**Screening of crystals that contain tungsten for a target Fermi velocity**

Which of 11 crystals that contain tungsten has a Fermi velocity of 7.07 ×10⁵ m/s, within 0.05 ×10⁵ m/s? The Fermi velocity is calculated with rev-vdW-DF2 in Quantum ESPRESSO, one candidate at a time. The table below lists the candidates together with their volume per atom, as obtained in earlier calculations.

| candidate | structure | volume per atom (Å³) |
|---|---|---|
| WGe2 | I4/mmm | 15.18 |
| WTeSe | P3m1 | 23.09 |
| WS2 | R-3m | 17.75 |
| WAs2 | I4/mmm | 18.40 |
| WSeS | P3m1 | 19.25 |
| WSe2 | CdI2 type | 20.55 |
| NbAlW | P-6m2 | 16.67 |
| WN | WC type | 10.26 |
| WC | R3m | 10.45 |
| TaAlW | P-6m2 | 16.75 |
| TiAlW | P-6m2 | 15.75 |

For crystals that contain tungsten, a lower Fermi velocity has mostly been found together with a larger volume per atom in earlier results, and candidates are chosen on this basis.

1. The first crystal calculated is NbAlW, with a Fermi velocity of 4.46 ×10⁵ m/s.
2. Too low a value calls for a smaller volume per atom, and WN, with 10.26 Å³, is calculated next, yielding 7.05 ×10⁵ m/s.

The crystal looked for is thus identified, its result matching the target of 7.07 ×10⁵ m/s.